Finding the pressure that gives RbAgI2 (P-3m1) a chosen minimum direct gap

The question is which pressure brings the minimum direct gap of RbAgI2 (P-3m1) to 2.345 eV, within 0.010 eV. Runs with PBEsol in VASP 6.6.1 are used to find it. The calculations are available only at the following settings: 0, 1, 2, 3 and 4 GPa.

The search begins at 0 GPa, which gives 2.199 eV. The first run was made at an extreme setting. Its result was too low. This left only the settings on one side as candidates. The next choice was 1 GPa, which gave 2.276 eV.

The last two runs suggest, by a linear estimate, a setting of about 1.9 GPa. The closest available one is 2 GPa. It gives 2.345 eV. With this result, the target of 2.345 eV is met within the tolerance. The search is complete.

For reference, the following table gathers the runs in their original order.

```
pressure (GPa)	minimum direct gap (eV)
0	2.199
1	2.276
2	2.345
```